**A search over pressure for a chosen band gap of AuBiCl4 (Cmmm)**

Calculations with LDA (VWN) in FLEUR were used to determine at which pressure the band gap of AuBiCl4 (Cmmm) came to 0.87 eV, within 0.01 eV. These calculations were based on structures that had earlier been relaxed with PBE+D3(BJ). Only the settings 0, 1.5, 3 and 6 GPa were available for the runs.

Starting at 0 GPa, the first result was 0.71 eV.

Since the first run was at the limit of the range and gave too low a value, every remaining candidate lay on one side of it. The following run used 3 GPa and returned 0.87 eV.

This met the target within the tolerance, which concluded the search.